# Finding a crystal with a target formation energy among crystals that contain zirconium

This search runs through 15 crystals that contain zirconium, one MACE-MPA-0 calculation in MACE 0.3.16 at a time, until a formation energy of -1.3004 eV/atom, within 0.1000 eV/atom, turns up.

Earlier calculations already give the mean nearest-neighbour distance of each candidate, listed below.

```
candidate	structure	mean nearest-neighbour distance (Å)
Zr2Mo2CN	I-4m2	2.1143
ZrVCo2Si2	Pmn2_1	2.3952
ZrTiGe2O8	I-4m2	1.8168
ZrHfTi2O8	C2/m	2.0046
ScZrTaV	Pmm2	2.8724
BaZr2SnO6	P4/mmm	2.2797
BaCaZr2O6	Imm2	2.2018
Zr2HfS6	P-3m1	2.5843
ZrVC2	P4/mmm	2.2285
ZrHf2O6	P-3m1	2.1934
BaZrAl8	C2/m	2.7167
Zr2WMoSi8	C222	2.5971
ZrSi2GeSn2N8	Pm	1.8553
Zr3HfTi2N6	Amm2	2.1962
Zr2TiNbN4	Pmmm	2.2149
```

Among crystals that contain zirconium, a larger mean nearest-neighbour distance mostly goes with a higher formation energy, according to earlier results. The search uses this to pick its next candidate.

First up is ZrHfTi2O8, yielding -3.3548 eV/atom.

The result falls short. The next candidate, Zr2HfS6, has a larger mean nearest-neighbour distance of 2.5843 Å and yields -1.3396 eV/atom.

This crystal fits the target, and the search finishes after two runs.